How strain along [001] under uniaxial stress controls the density of Mg3ZnO4 (P4/mmm)

Calculations in LAMMPS with rigid-ion Morse are used here. They should find the strain along [001] under uniaxial stress at which Mg3ZnO4 (P4/mmm) reaches a density of 4.49 g/cm³, within 0.01 g/cm³. Only a limited set of settings is available. It consists of -4.5, -3, -1.5 and 0 %.

The first run, at 0 %, gives 4.46 g/cm³. Our value is too low. Because stretching a crystal usually lowers its density, the search moves toward −3 %. That run gives 4.52 g/cm³. Draw a straight line through the last two results. It hits the target at about −1.5 %. We run the nearest setting, −1.5 %, and get 4.49 g/cm³. It meets the tolerance. In total the search took three runs.

Here are the runs, in the order in which they were carried out.

```
strain (%)	density (g/cm³)
0	4.46
-3	4.52
-1.5	4.49
```